Among 14 crystals of space group I4/mmm that contain carbon, a crystal with a mean nearest-neighbour distance of 2.203 Å is sought, with a tolerance of 0.020 Å. Each candidate is calculated in turn, using PBEsol in the unnamed code.

Each candidate's mean atomic mass is already available. The values are given below.

| candidate | mean atomic mass (u) |
|---|---|
| Nb2Si2C3 | 39.72 |
| TaNb3C2N2 | 63.96 |
| Li2YB2C | 22.74 |
| Zr4P4C | 55.64 |
| Zr4CN2 | 57.85 |
| MoC2 | 39.99 |
| Zr4CN3 | 52.37 |
| Pd2BC2 | 49.53 |
| Nb2MoCN2 | 53.63 |
| Li2BC2 | 9.74 |
| Sc2PC2 | 28.98 |
| Ti3VC4 | 30.32 |
| TiTa3C4 | 79.85 |
| C | 12.01 |

The choice of candidates rests on earlier results for crystals of space group I4/mmm that contain carbon. In these, the mean nearest-neighbour distance is mostly larger where the mean atomic mass is higher.

1. The first candidate, Ti3VC4, gives 2.114 Å.
2. Since the result is too low, Nb2Si2C3 is chosen next for its higher mean atomic mass of 39.72 u. It yields 2.081 Å.
3. The result for Nb2Si2C3 runs against the expected trend. Thus the mean atomic mass is not the only factor. A result that is too low calls for a higher mean atomic mass. The candidate Pd2BC2 has 49.53 u. It yields 1.714 Å.
4. Contrary to expectation, Pd2BC2 lies further from the target. This shows that the mean atomic mass alone does not decide the outcome. Being below the target, this calls for a candidate with a higher mean atomic mass. TaNb3C2N2, at 63.96 u, gives 2.200 Å.

This value is within the tolerance. The search thus ends after four runs with this crystal.